This workflow searches for the biaxial strain in the (0001) plane that brings the minimum direct gap of MoTeSe (P-3m1) to 1.15 eV (tolerance 0.01 eV). Each run is a PBEsol calculation in Elk 10.4.9. Before these calculations, all structures had been relaxed with PBE+D3(BJ). Runs are possible at -3.6, -2.4, -1.2 and 0 % and at no other setting.

Starting at 0 % gives a value of 1.28 eV. The first run used a setting at the end of the available range, and its result was too high. Only settings on one side therefore remain, and the next to try is -2.4 %, which gives 1.15 eV. This lies within the tolerance, so the search ends.